At which strain along [010] under uniaxial stress does the volume per atom of NbWO4 (Cmmm) reach 11.23 Å³, within 0.01 Å³? Calculations with PBEsol in VASP answer this. Values are available at -1.5, -1, -0.5 and 0 %. Other settings have no entries.

First run: at 0 %, 11.33 Å³. The last value was too high. It is known that stretching a crystal usually gives it more volume. The next run therefore uses -1 %, and the result is 11.26 Å³. A linear estimate places the target at about -1.43 %. So the next run is at -1.5 %, which gives 11.23 Å³. That is within the tolerance. In total the search took three runs.

The table below lists all runs described above, in the order they were made.

| strain (%) | volume per atom (Å³) |
|---|---|
| 0 | 11.33 |
| -1 | 11.26 |
| -1.5 | 11.23 |